Runs with rev-vdW-DF2 in VASP 6.6.1 are used to find a crystal with a substitution energy of 1.8 eV, within 0.2 eV. There are 13 point defects in crystals that contain tungsten to choose from, and they are calculated one at a time.

The change in volume per atom of each candidate is known from earlier calculations. The table lists these values.

```
candidate   crystal structure                                                                defect  change in volume (%)
W2Se3S                   P3m1                                             I-doped, cell of 24 atoms                 0.912
ZrWSeS3                  P3m1                                            Fe-doped, cell of 24 atoms                −0.525
WMoTe3Se                P-3m1                                             S-doped, cell of 36 atoms                −1.027
WMoTe4                  P-6m2                                            Cl-doped, cell of 24 atoms                −1.245
WMoTe2SeS                  Cm                                            Sn-doped, cell of 24 atoms                 2.309
NbWMo2S8                 Pmm2                                            Br-doped, cell of 24 atoms                 1.518
WMo3Te8                    Pm                                            Se-doped, cell of 24 atoms                −0.783
W2SeS3                   P3m1                                             I-doped, cell of 24 atoms                 1.578
W2Mo2Te3S5               P3m1                                            Sb-doped, cell of 36 atoms                −0.240
VWTe2S2                 P-6m2                                            In-doped, cell of 24 atoms                 4.294
WMoTeS3                  P3m1                                            Sb-doped, cell of 24 atoms                 3.983
NbWTeS3                  P3m1  Bi-doped, +0.8% biaxial strain in the (0001) plane, cell of 24 atoms                 0.193
TiWTe4                  P-6m2                                            Br-doped, cell of 24 atoms                −1.184
```

Among point defects in crystals that contain tungsten, a larger change in volume per atom mostly goes with a higher substitution energy. The search uses this to pick candidates. The first candidate is Sb-doped WMoTeS3. Its substitution energy comes out as 4.4 eV. The result is too high. So the search turns to a smaller change in volume per atom. The choice is I-doped W2Se3S, at 0.912 %. Its result is 1.7 eV. This is within the tolerance. This crystal is the one sought.